In this example we ask at which pressure the volume per atom of Hf2WMo3N6 (P3m1) reaches 10.51 Å³, within 0.01 Å³. We answer the question with calculations using r2SCAN in VASP 6.6.1. In the present case, a calculation can be run at 0, 1.5, 3, 4.5 and 6 GPa only.

The first run, at 0 GPa, gives 10.61 Å³. The current value is too high. From physics we expect the following: pressure lowers the volume per atom. Following this, we continue with 3 GPa and obtain 10.51 Å³. This is within the tolerance of the target, so the search ends here after two runs.